We look for the biaxial strain in the (0001) plane that brings the mean nearest-neighbour distance of BN (P6_3/mmc) to 1.4708 Å (tolerance 0.0020 Å), calculating with r2SCAN+rVV10 in the unnamed plane-wave code. The calculations can be run at -1, 0, +1 and +2 % and at no other settings.

The first run, at 0 %, gives 1.4432 Å. Stretching a crystal usually moves its atoms apart. With the value so far too low, the search continues at +1 %, which yields 1.4576 Å.

A linear estimate from the last two points puts the target near +1.9 %. We run at +2 %, the closest setting, and get 1.4720 Å. This matches the target of 1.4708 Å within tolerance. The search stops after three runs.